# Screening crystals that contain bismuth for a target formation energy

Calculations with r2SCAN, performed in VASP for one candidate at a time, are used to find which of 11 crystals that contain bismuth has a formation energy of −1.07 eV/atom to within 0.04 eV/atom. For each candidate, the mean nearest-neighbour distance is available from earlier calculations. The values are as follows.

```
candidate           mean nearest-neighbour distance (Å)
Bi3As5Te6 (Pm)                                   2.7791
CuBi2O6 (P4_2/mnm)                               2.0499
PdBiTe (P2_13)                                   2.7772
AuSn2Bi2 (C222)                                  2.9528
NaZnBi (P4/nmm)                                  2.9956
KHf2BiSe6 (P4/mmm)                               2.7713
Ge2Bi2Te3S2 (Cm)                                 2.6250
K3Na3Bi2 (P-6m2)                                 3.3993
Bi2SeO2 (I4/mmm)                                 2.5164
KBiF4 (R-3m)                                     2.3777
InAg9AuBi (Amm2)                                 2.9139
```

The choice of candidates is guided by earlier results for crystals that contain bismuth, in which a larger mean nearest-neighbour distance mostly accompanies a higher formation energy.

The first candidate is AuSn2Bi2, with a calculated formation energy of 0.10 eV/atom. This is too high, so a crystal with a smaller mean nearest-neighbour distance is taken next. The choice is KBiF4, with a mean nearest-neighbour distance of 2.3777 Å, and it gives −2.78 eV/atom. A straight line through the last two results puts the target at a mean nearest-neighbour distance of about 2.7192 Å. Of the remaining candidates, KHf2BiSe6 comes closest, at 2.7713 Å, and gives −0.97 eV/atom. Since the result is too high, the search moves to a smaller mean nearest-neighbour distance. The candidate Ge2Bi2Te3S2, whose mean nearest-neighbour distance is 2.6250 Å, gives −0.12 eV/atom. The value obtained for Ge2Bi2Te3S2 runs counter to the rule of thumb and lies further from the target. Other influences besides the mean nearest-neighbour distance are thus at work, and the search goes on. As the result exceeds the target, the next candidate should have a smaller mean nearest-neighbour distance. Bi2SeO2, at 2.5164 Å, is chosen and yields −1.07 eV/atom. Accordingly, this is the crystal sought, and the search is concluded.